The effective electron mass of crystals of three elements: looking for a match

We search 13 crystals of three elements for an effective electron mass of 0.112 mₑ, allowing 0.020 mₑ either way. One candidate at a time, the effective electron mass is calculated with LDA in SIESTA. Here are the values of minimum direct gap for the candidates, known from earlier calculations.

```
candidate  structure  minimum direct gap (eV)
AlIn2N3        I-4m2                    0.734
ZrGe3O8        P-4m2                    1.138
Zn2PI           P3m1                    0.890
Cd5Te4Se         I-4                    0.634
GaIn5P6         P3m1                    0.450
HfTiO4        Pmn2_1                    3.506
CuAgCl2         P3m1                    0.606
Tl4SnS4        P-43m                    1.005
KIn2Cl3         Immm                    1.911
NaLi5P2         P3m1                    1.821
TaSbC2           R3m                    1.484
ScIn3O6           R3                    2.268
Sn4SeS7          R3m                    0.726
```

When choosing among crystals of three elements, it helps that a larger minimum direct gap has mostly gone with a larger effective electron mass in earlier results for such crystals. We let this guide the search.

First up is Zn2PI. Its effective electron mass is 0.181 mₑ.

The value lies above the target, so we turn to Cd5Te4Se, whose minimum direct gap of 0.634 eV is smaller. It comes out at 0.051 mₑ.

Joining the last two results with a straight line points to a minimum direct gap of about 0.754 eV. Among the remaining crystals, AlIn2N3 is closest with 0.734 eV. It yields 0.112 mₑ.

So this crystal is the one we were searching for, and we can stop here.